### Which thickness of a film with (100) faces gives TiO2 (rutile) the wanted ionisation energy

We search for the thickness of a film with (100) faces that brings the ionisation energy of TiO2 (rutile) to 8.800 eV, with a tolerance of 0.020 eV. Each run uses HSE06 in VASP 6.6.1. Structure relaxation was done separately, with r2SCAN, before these runs. Only the settings 4.6, 6.9, 9.2 and 11.5 Å are available for runs.

A first run at 11.5 Å returns 8.616 eV.
The first result, taken at an end of the range, was too low. This leaves only one direction open. Running with 9.2 Å gives 8.691 eV.
The step helped but was too small. At 6.9 Å the result is 8.813 eV.
This falls within the tolerance. The search is complete after three runs.

The following table summarizes every run in the order in which it was performed.

| thickness (Å) | ionisation energy (eV) |
|---|---|
| 11.5 | 8.616 |
| 9.2 | 8.691 |
| 6.9 | 8.813 |